A search of crystals that contain aluminium for a specified formation energy

We sought, among 10 crystals that contain aluminium, a crystal with a formation energy of −0.24 eV/atom to within 0.06 eV/atom. Candidates were calculated one after another with PBEsol using VASP 6.6.1.

The volume per atom of each candidate, known from earlier calculations, is listed in the following table.

```
candidate           volume per atom (Å³)
Al3Ga4As6P (I-4m2)                  22.4
Sc2AlGaN4 (I-4)                     12.5
AlGa2In2As5 (R3m)                   24.9
AlAg2BC2 (P-6m2)                    11.9
Al5GeSn2 (P3m1)                     22.1
Al2Ga2SnO8 (C2/m)                   11.0
Al2Cu2TeSeS2 (P1)                   20.9
Al3Ir (P-6m2)                       15.2
Sc3Al4GaN8 (Cm)                     11.8
ZrAlMo4N6 (P-3m1)                    9.9
```

For crystals that contain aluminium, earlier results indicate that the formation energy is mostly higher where the volume per atom is larger. The search made use of this relation. The first candidate, Sc3Al4GaN8, gives a formation energy of −1.43 eV/atom. To raise the result, we selected a crystal with a larger volume per atom: Al2Cu2TeSeS2, at 20.9 Å³. Its calculation yields −0.61 eV/atom. Since the result is too low, Al3Ga4As6P, whose volume per atom is larger at 22.4 Å³, was calculated next, giving −0.38 eV/atom. As the result falls short of the target, we turned to a crystal with a larger volume per atom, namely AlGa2In2As5 (24.9 Å³), which yields −0.26 eV/atom. The result lies within the tolerance, and this crystal is therefore the one sought.